**Finding the biaxial strain in the (0001) plane that sets the minimum optical phonon frequency of YAl3 (P6_3/mmc)**

Which biaxial strain in the (0001) plane brings the minimum optical phonon frequency of YAl3 (P6_3/mmc) to 136.5 cm⁻¹ within 0.6 cm⁻¹? Runs with LDA in SIESTA 5.4.2 answer this. We can only run the calculations at -3.6, -2.4, -1.2 and 0 %.

First run: 0 %, giving 131.8 cm⁻¹. The first run used an end setting and gave a value that was too low. Only settings on one side remain. The next is −1.2 %, which gives 136.1 cm⁻¹. This lies within the tolerance of the target. The search took two runs.